## On the biaxial strain in the (001) plane needed for a given strain normal to the plane in Mg2GeO4 (I-42d)

At which biaxial strain in the (001) plane does the strain normal to the plane of Mg2GeO4 (I-42d) reach −2.70 %, within 0.30 %? Calculations with PBEsol in Quantum ESPRESSO answer this. Runs could be performed at -3, -1.5, +1.5 and +3 % and at no other settings.

At −1.5 %, the first run yields 1.44 %. Here the value was too high, and a crystal that is stretched in a plane usually gets thinner across it. The next setting chosen on that basis was +1.5 %, giving −1.33 %. The last two runs, joined by a straight line, point to about +3.0 %. The closest available setting, +3 %, gives −2.78 %. Since this is within the tolerance of the target value, the search was complete after three runs.